Which of 12 crystals that contain antimony has an effective electron mass of 0.323 mₑ, within 0.010 mₑ? The effective electron mass is calculated for one candidate at a time, with LDA in CP2K. The crystal structures had been relaxed with PBE+D3(BJ) before these calculations. Listed below, for each candidate, is the band gap as obtained in earlier calculations.

```
candidate,structure,band gap (eV)
BiSbTe2S,R3m,0.53
Sb2Te3,Pnma,0.30
SbAsS3,Pmn2_1,0.93
SbPN2Cl4,Cm,2.25
Sb8SeS11,Pm,0.98
SbSI,Pnma,1.42
Sb2S3,Pnma,1.07
Sb7AsS12,Pm,0.96
SbAs7S12,Pm,0.76
Sb2SeS2,Pnma,0.83
AgSbH4O4,P2/m,0.64
Bi2Sb2Te3S3,Cm,0.37
```

Among crystals that contain antimony, a larger band gap has mostly been found together with a larger effective electron mass in earlier results, and the selection was guided accordingly.

1. SbAs7S12 is calculated first. An effective electron mass of 0.362 mₑ is obtained.
2. The last value lies above the target. Moving to a smaller band gap, AgSbH4O4 (0.64 eV) is calculated, and 0.515 mₑ is obtained.
3. Contrary to the rule of thumb, AgSbH4O4 lies further from the target. The band gap alone therefore does not decide the result, and the search goes on. With the result too high, Bi2Sb2Te3S3 is taken next, as its band gap of 0.37 eV is smaller. It gives 0.161 mₑ.
4. The straight line through the two latest results indicates a band gap of about 0.49 eV. Among those left, BiSbTe2S, at 0.53 eV, is nearest. It yields 0.323 mₑ.

The target of 0.323 mₑ is matched within the tolerance by this crystal, and the search was closed after four runs.